At which thickness of a film with (10-10) faces does the surface energy of ZrSiC2 (P6_3mc) come to 0.904 J/m², within a tolerance of 0.020 J/m²? To answer this, a series of PET-OMat-S calculations was run in UPET 0.3.1. Calculations are available only at 5.7, 8.5, 11.4 and 14.2 Å, so the answer can be given only in terms of these settings.

The first setting tried is 11.4 Å, which gives 0.736 J/m². With the value too low and only one point available, it is unclear which way the setting should move, so a further run is made at 14.2 Å, where the result is 0.613 J/m². The last step went the wrong way, so the next run is made on the other side, at 8.5 Å, giving 0.908 J/m². This lies within the tolerance of the target, and the search therefore ends here.